Which of these 14 crystals that contain aluminium has a shear modulus of 67.28 GPa, within 3.00 GPa? We calculate the shear modulus one candidate at a time with PET-OMat-S in UPET.

Earlier calculations give the formation energy of each candidate. The table below lists them.

```
candidate,formation energy (eV/atom)
AlGa3H12 (R-3m),0.165
HfTi2AlN (Cmcm),-1.017
Al2GaP3 (Imm2),-0.559
Al4Co3Ni (Im-3m),-0.608
Al6GaSb7 (I-4m2),-0.145
AlGa2As3 (Cm),-0.381
TiCrAlC (P-3m1),-0.458
Al2NiAg (R3m),-0.082
ScAl3Ga2N6 (C2/m),-0.936
AlPtW6 (Pm-3),-0.037
Al6Ni3PtRu2 (Cm),-0.736
Zr3TiAl3Sn (Pm),-0.403
AlGa2InSb4 (Cm),-0.124
Al2GaInSb4 (Cm),-0.126
```

In earlier results for crystals that contain aluminium, the shear modulus was mostly lower where the formation energy was higher. This tells us which candidate to try next.

The first candidate is AlGa3H12, and its shear modulus comes out as 27.16 GPa. That is too low, so the next pick has a lower formation energy: Al6GaSb7, at -0.145 eV/atom. It gives 28.32 GPa. Below the target, so a lower formation energy is next: TiCrAlC with -0.458 eV/atom. Result: 108.87 GPa. Fit a straight line to the last two results and the target falls at a formation energy of roughly -0.296 eV/atom. We take AlGa2As3, with -0.381 eV/atom, and get 39.48 GPa. From the last two results, a straight line gives a formation energy of about -0.412 eV/atom. Closest among the rest is Zr3TiAl3Sn at -0.403 eV/atom, which gives 50.00 GPa. Look at the interval first. The rule and the results put the wanted formation energy between -0.458 eV/atom and -0.403 eV/atom. Then look at what is still untried: none of it lands in that interval. That leaves Zr3TiAl3Sn as the closest result, at 50.00 GPa, after five runs.